We search 12 crystals that contain zinc for one with a maximum zone-centre phonon frequency without LO shift of 295.92 cm⁻¹ to within 10.00 cm⁻¹, computing each candidate in turn with WC in SIESTA. The table lists each candidate with its known mean atomic mass.

| candidate | structure | mean atomic mass (u) |
|---|---|---|
| ZnHgS2 | P6_3mc | 82.5 |
| Zn2AsI | R3m | 83.1 |
| Zn2HgTe2Se | P3m1 | 110.9 |
| MgZn | P4/mmm | 44.8 |
| K4ZnSb2 | C222_1 | 66.5 |
| Cu2ZnSnS4 | I-4 | 54.9 |
| ZnCdSe2 | P3m1 | 83.9 |
| ZnCdO2 | P3m1 | 52.4 |
| ZnHgTeSe | P3m1 | 118.1 |
| TiZn2PbO6 | R3 | 48.2 |
| CdZnS2 | R3m | 60.5 |
| MgZnTeSe | Pmm2 | 74.1 |

Prior data on crystals that contain zinc link a higher mean atomic mass with a lower maximum zone-centre phonon frequency without LO shift in most cases. This relation directs the search.

1. The search begins with MgZnTeSe. Its calculated maximum zone-centre phonon frequency without LO shift is 280.89 cm⁻¹.
2. Since the value lies below the target, we choose K4ZnSb2, a crystal with a lower mean atomic mass (66.5 u). It returns 294.29 cm⁻¹.

This is the crystal sought, and the search ends after two runs.